Finding the strain along [110] under uniaxial stress that gives TiNbPb2O6 (P4/mmm) the wanted volume per atom

Using PBEsol in VASP, we search for the strain along [110] under uniaxial stress that gives TiNbPb2O6 (P4/mmm) a volume per atom of 12.520 Å³, within 0.009 Å³. Calculations were possible only at -4.5, -3, -1.5 and 0 %.

Starting with -1.5 %, we get 12.587 Å³. The value so far is too high. Since stretching a crystal usually gives it more volume, the next setting should lie on the side that corrects this, so we try -4.5 %, which gives 12.458 Å³. From the last two runs, a linear estimate gives about -3.1 %. We take the nearest available setting, -3 %, and obtain 12.525 Å³. Since the result now agrees with the target within the tolerance, no further runs are needed.